The question was which of 12 crystals of the Cu3Au type has a density of 8.13 g/cm³, within 0.30 g/cm³. We calculated the density for one candidate at a time with OFR2 in VASP.

The candidates and their already known mean atomic masses were as follows.

| candidate | mean atomic mass (u) |
|---|---|
| YPb3 | 178 |
| VAu3 | 160 |
| Ni3Sn | 74 |
| Pd3Ru | 105 |
| MnNi3 | 58 |
| Pt3Ru | 172 |
| SrPb3 | 177 |
| Ni3Ru | 69 |
| Zn3Sn | 79 |
| Fe3Pt | 91 |
| Ni3Si | 51 |
| Fe3Sn | 72 |

Earlier results for crystals of the Cu3Au type showed that those with a higher mean atomic mass mostly have a higher density. This guided the choice of candidates. For Pt3Ru, the first candidate, the result was 19.42 g/cm³. The value was above the target. We moved to a lower mean atomic mass and took Ni3Si (51 u), which gave 8.19 g/cm³. It was within the tolerance, so this crystal was the one sought and the search stopped.